For Ir (hcp) I look for the pressure at which the lattice parameter c comes to 4.397 Å, within 0.004 Å, using MEAM calculations in LAMMPS. The runs I have available cover 0, 5, 10, 15 and 20 GPa and nothing in between.

My first calculation is at 0 GPa. It gives 4.452 Å. The current result is too high. I use the fact that pressure usually shortens the lattice parameters, so 5 GPa is the natural next step. It gives 4.433 Å. A linear estimate based on the last two runs points to about 14.5 GPa. At 15 GPa, the nearest available setting, the result is 4.397 Å. That meets the target 4.397 Å within the tolerance, and I stop.